We now ask which of 11 crystals that contain tellurium has a shear modulus of 9 GPa, within 1 GPa, calculating the shear modulus for one candidate at a time with PET-MAD-S 1.6+D3(BJ) in UPET 0.3.1. Earlier calculations provide the volume per atom for each of the candidates, and we collect these values in the table that follows.

| candidate | structure | volume per atom (Å³) |
|---|---|---|
| ZnCd2Te3 | C2 | 32.2 |
| Bi4Te5Se | R3m | 33.9 |
| Mo5Te2Se8 | Cm | 21.7 |
| Cd6TeSe2S3 | Cm | 27.5 |
| BiSb3Te4Se2 | Cm | 31.4 |
| Hg2TeS | P3m1 | 30.1 |
| ScSb3Te4Se2 | Pm | 30.4 |
| MgCdHgTe3 | C222 | 34.1 |
| MgCd7Te2Se2S4 | Pm | 27.7 |
| CdAg2SnTe4 | I-42m | 33.4 |
| Ga2TeSe | P3m1 | 27.3 |

Within crystals that contain tellurium, earlier results show that a lower shear modulus is mostly found together with a larger volume per atom, and we let this guide the choice. The search opens with Ga2TeSe, whose calculated shear modulus is 18 GPa. As the last result is too high, we pick CdAg2SnTe4, whose volume per atom of 33.4 Å³ is larger, and find 10 GPa. Since this is within the tolerance of the target, this crystal is the one we were looking for.